We have 11 films that contain selenium and want the one whose electron affinity is 4.46 eV, give or take 0.05 eV. Using HSE06 in the unnamed plane-wave code, we compute the electron affinity candidate by candidate. The structures used here had already been relaxed with r2SCAN.

The table lists the band gap of each candidate, as known from earlier calculations.

| candidate | crystal structure | film | band gap (eV) |
|---|---|---|---|
| Zn3Hg2SeS4(11-20) | R3m | 5.9 Å | 2.649 |
| RuPSe(010) | P2_1/c | 5.9 Å | 0.649 |
| IrSnSe(100) | P2_1/c | 11.8 Å | 0.507 |
| CuGeAsSe(11-20) | R3m | 7.9 Å | 0.908 |
| In2CuAsSe2(100) | I-4m2 | 4.2 Å | 1.419 |
| Zn5Te4Se(11-20) | R3m | 8.5 Å | 2.675 |
| SnPbSe2(11-20) | R-3m | 8.7 Å | 1.438 |
| BiAsSe(110) | Pnma | 8.7 Å | 1.356 |
| BeAg2SnSe4(100) | I-4 | 5.9 Å | 0.385 |
| In2AgAsSe2(100) | I-4m2 | 4.3 Å | 1.120 |
| Al2CuAsSe2(100) | I-4m2 | 7.9 Å | 0.809 |

Earlier results give a guide for films that contain selenium: when the band gap is larger, the electron affinity is mostly smaller.

We begin with In2CuAsSe2(100), which gives 3.97 eV. Below the target, so we choose Al2CuAsSe2(100), whose band gap of 0.809 eV is smaller, and obtain 4.15 eV. Since the result is below the target, we pick BeAg2SnSe4(100), with a smaller band gap of 0.385 eV. Result: 5.25 eV. A linear estimate from the last two results points to a band gap of roughly 0.690 eV. The closest remaining candidate is RuPSe(010), at 0.649 eV, which gives 4.55 eV. Let's close this search. Our rule and the runs so far tell us the right crystal should sit between 0.649 eV and 0.809 eV in band gap. There is no remaining candidate in that interval. Of everything we computed, RuPSe(010) came closest, with 4.55 eV.